This entry documents a search for the biaxial strain in the (0001) plane at which AlGa3O6 (R3) attains an effective hole mass of 1.51 mₑ (tolerance 0.01 mₑ), using PBE in VASP 6.6.1. The search is restricted to the computed settings, namely -1.5, 0, +1.5 and +3 %.

A first calculation at +3 % gives 1.66 mₑ. The search began at the end of the range of settings. That result exceeded the target, which leaves settings in only one direction. Accordingly, +1.5 % followed, with a result of 1.62 mₑ. A straight line through the last two runs reaches the target at about -2.6 %. The nearest available setting is -1.5 %, which gives 1.40 mₑ. A linear estimate from the last two results places the target near 0.0 %. The closest setting, 0 %, gives 1.51 mₑ. As the result falls within the tolerance, the search is complete.